**Picking out one of the crystals of four elements by its effective hole mass**

Let's find which of 10 crystals of four elements reaches an effective hole mass of 1.37 mₑ, within 0.08 mₑ. The effective hole mass of each candidate comes from vdW-DF-cx in VASP, one at a time. The structures weren't relaxed again. They had been relaxed with r2SCAN before. Each candidate's band gap is already known from earlier calculations, and the table shows them.

\begin{tabular}{lrr}
\hline
candidate & structure & band gap (eV) \\
\hline
Ca3HfGeO7 & I4mm & 3.0 \\
GaCd2AgSe4 & I-42m & 0.3 \\
Sc3Al2InN6 & Cm & 1.1 \\
SrCa2P2O8 & R-3m & 5.5 \\
AlCd2AgSe4 & I-42m & 0.7 \\
Zn2AlAgTe4 & I-42m & 1.0 \\
YScIn2N4 & Cm & 1.1 \\
Ba3HfGeO7 & I4mm & 2.5 \\
Ca2AlAgTe4 & I-42m & 1.6 \\
Sc3AlIn2N6 & C2/m & 1.3 \\
\hline
\end{tabular}

So for crystals of four elements, the earlier results suggest a rule: when the band gap is larger, the effective hole mass is mostly larger too. We use that to pick candidates.

The first candidate is SrCa2P2O8, which gives 1.93 mₑ. Too high. We go to a smaller band gap and take Ca3HfGeO7, whose band gap is 3.0 eV. That gives 1.32 mₑ. That meets the target of 1.37 mₑ within the tolerance, so this crystal is the answer. The search took two runs.